### Which biaxial strain in the (0001) plane gives ZnO (wurtzite) the volume per atom we want

Here's the question. At what biaxial strain in the (0001) plane does the volume per atom of ZnO (wurtzite) reach 12.028 Å³, within 0.020 Å³? We answer it with PBEsol calculations in VASP 6.6.1. The choices are 0, +1.5, +3 and +4.5 %. Those are the only settings we can run.

First run: 0 %. Result: 11.859 Å³. The last value was too low. We know stretching a crystal usually gives it more volume. That tells us the side to search. +3 % is next, and it gives 12.174 Å³.

Put a straight line through those two points. The target sits at roughly +1.6 %. We run +1.5 %, the nearest setting, and get 12.029 Å³. So the answer is +1.5 %, with 12.029 Å³. We needed three runs to get there.